**Pt (fcc): the shear strain between [110] and [001] needed for a wanted mean nearest-neighbour distance**

I search for the shear strain between [110] and [001] that brings the mean nearest-neighbour distance of Pt (fcc) to 2.747 Å ± 0.002 Å, calculating with MEAM in LAMMPS 22 Jul 2025. Runs are available at 0, +1.2, +2.4 and +3.6 % and at no other settings.

The first run, at +1.2 %, gives 2.758 Å.

This is too high. A single run does not tell me the direction, so I add a run at 0 % and get 2.770 Å.

Drawing a straight line through the last two results puts the target near +2.3 %. At +2.4 %, the nearest setting, I obtain 2.747 Å.

It matches the target of 2.747 Å within the tolerance. Search complete.

All runs from this brief appear below in the order in which they were made.

| strain (%) | mean nearest-neighbour distance (Å) |
|---|---|
| 1.2 | 2.758 |
| 0 | 2.770 |
| 2.4 | 2.747 |